For ZrC (rock salt), we need the pressure at which its density comes to 6.699 g/cm³ within 0.010 g/cm³. We find it with r2SCAN runs in the unnamed code. We can run at 0, 2, 4 and 6 GPa only.

Starting at 0 GPa, the calculation yields 6.556 g/cm³. So far the result is too low. Given that pressure raises the density, 2 GPa is the natural next step, and it gives 6.612 g/cm³. Next, a linear estimate: about 5.1 GPa. The nearest available setting is 6 GPa, and it gives 6.721 g/cm³. The target lies between the results at 2 GPa and 6 GPa, so the next run is at 4 GPa. It gives 6.667 g/cm³. Since 6.699 g/cm³ falls between the results for the neighbouring settings 4 GPa and 6 GPa, and neither is within the tolerance, the search stops here. The nearer result is that of 6 GPa, 6.721 g/cm³. A straight line between the two reaches the target at roughly 5.2 GPa.